It is to be found which of 11 crystals of space group P6_3/mmc reaches a transverse speed of sound of 4.292 km/s to within 0.100 km/s. For this, PET-MAD-S 1.6 calculations in UPET are run on one candidate at a time.

The volume per atom of each candidate, as known from earlier calculations, is listed in the following table.

| candidate | volume per atom (Å³) |
|---|---|
| Hf4SiC3 | 14.041 |
| SrPdP | 21.948 |
| MgHfSi | 17.534 |
| Li2MgSn | 21.599 |
| Nb2BP | 14.169 |
| Ti4SiC3 | 11.634 |
| TiNb2AlC2 | 13.034 |
| Zr4SiC3 | 14.768 |
| InPd2 | 16.741 |
| LaAl3C3 | 13.438 |
| ScN | 13.316 |

In choosing candidates, use is made of earlier results for crystals of space group P6_3/mmc, in which a lower transverse speed of sound was mostly found where the volume per atom was larger. A first calculation was made for SrPdP, giving 2.435 km/s. Since the result was too low, MgHfSi was chosen next for its smaller volume per atom of 17.534 Å³. A value of 2.946 km/s was obtained. To bring the result up, a candidate with a smaller volume per atom is needed. The next calculation is for LaAl3C3, with a volume per atom of 13.438 Å³, and gives 5.031 km/s. According to a straight line through the last two results, a volume per atom of about 14.890 Å³ is needed. The nearest remaining candidate, Zr4SiC3 (14.768 Å³), gave 4.192 km/s. Since this crystal meets the target, it is taken as the result of the search, which required four runs.